Control of effective electron mass in Ta2O5 (C2/c) by pressure

Using r2SCAN+rVV10 in VASP, runs at several settings of the pressure are made until the effective electron mass of Ta2O5 (C2/c) lies within 0.02 mₑ of 1.61 mₑ. Structural relaxation was done separately, with r2SCAN, before these calculations. Calculations are available only at 0, 2, 4 and 6 GPa.

We start at 0 GPa, which gives 1.97 mₑ. With the extreme setting already giving too high a value, only settings in one direction are left to test. Next is 2 GPa, with a result of 1.77 mₑ. Drawing a straight line through the last two results gives about 3.6 GPa for the target. We use 4 GPa, the nearest available setting, and obtain 1.62 mₑ. This run is within the tolerance, and the search concludes after three runs.